Problem: find a crystal among 11 crystals of space group Fd-3m with a shear modulus of 19.98 GPa, within 3.00 GPa. Method: calculate the shear modulus with SevenNet-l3i5 in SevenNet 0.13.0, candidate by candidate.

The volume per atom of the candidates, from earlier calculations, is as follows.

| candidate | volume per atom (Å³) |
|---|---|
| Sc2Ti2O7 | 11.0 |
| Ge3N4 | 10.3 |
| Sc2Hf2O7 | 12.2 |
| Sr2NF | 19.3 |
| Lu2Zr2O7 | 13.0 |
| LiReO4 | 14.4 |
| CoRh | 12.6 |
| Lu2Mn2O7 | 11.0 |
| SnS2 | 24.4 |
| La2Mn2O7 | 12.8 |
| Cd2Ru2O7 | 12.3 |

For crystals of space group Fd-3m, earlier results show that volume per atom and shear modulus mostly move in opposite directions: a larger volume per atom usually means a lower shear modulus. The choice follows from this.

We begin with Sc2Hf2O7. Its shear modulus comes out as 82.54 GPa. Too high. A larger volume per atom should help, so the next candidate is Sr2NF, with a volume per atom of 19.3 Å³. It gives 32.45 GPa. This is too high, so the next candidate should have a larger volume per atom: SnS2, with 24.4 Å³. It gives 20.19 GPa. This is the crystal we were looking for, so the search ends here.